## Finding a suitable elastic constant C13 among crystals that contain barium

The aim is to find, among 12 crystals that contain barium, a crystal whose elastic constant C13 is 69 GPa to within 2 GPa. Candidates were calculated one after another using PET-MAD-S 1.6 in UPET 0.3.1.

For each candidate, the mean nearest-neighbour distance has already been calculated. These values are collected below.

| candidate | structure | mean nearest-neighbour distance (Å) |
|---|---|---|
| BaCd2Sb2 | P-3m1 | 3.023 |
| BaAlSn | P-6m2 | 3.037 |
| BaCdBiF | P4/nmm | 2.834 |
| Ba5Al9 | R-3m | 3.018 |
| BaAg4SbP | R3m | 2.800 |
| Ba3TiSn2O9 | P-3m1 | 2.189 |
| Ba2Hf2H3N3 | P-4m2 | 2.255 |
| BaGaCuF6 | P312 | 2.016 |
| Ba2ZrHfTe6 | P-3m1 | 3.080 |
| BaHgF4 | R-3m | 2.444 |
| Ba2HfPbO6 | P4/mmm | 2.271 |
| BaZrTe3 | P6_3/mmc | 3.099 |

In earlier results for crystals that contain barium, crystals with a larger mean nearest-neighbour distance have mostly shown a lower elastic constant C13. This observation is used to choose among the candidates.

1. A first calculation on BaZrTe3 yields 17 GPa.
2. As the result falls short of the target, the search moves to a smaller mean nearest-neighbour distance. The next candidate, Ba3TiSn2O9 (2.189 Å), yields 86 GPa.
3. Linear estimate from the last two results: a mean nearest-neighbour distance of about 2.413 Å. The closest remaining candidate is BaHgF4, at 2.444 Å. It gives 60 GPa.
4. Linear estimate from the last two points: target at a mean nearest-neighbour distance of about 2.356 Å. Closest remaining candidate: Ba2HfPbO6, at 2.271 Å. Result: 70 GPa.

This is the crystal that was looked for, and the search concludes after four runs.